I wanted to know at which pressure the lattice parameter a of WMo3S8 (Pmm2) reaches 3.1131 Å, within 0.0020 Å. I answered this with calculations using PBE+D3(BJ) in VASP 6.6.1. The answer has to come from runs at 0, 1.5, 3 and 4.5 GPa, as I cannot run at any other setting.

At 0 GPa, the first run gives 3.1497 Å. The current value is too high. From physics, pressure usually shortens the lattice parameters. The next setting is therefore 3 GPa, and there the value is 3.1242 Å. Drawing a straight line through the last two points puts the target at about 4.3 GPa. At 4.5 GPa, the closest available setting, the result is 3.1127 Å. With this result the search is finished, after three runs in total.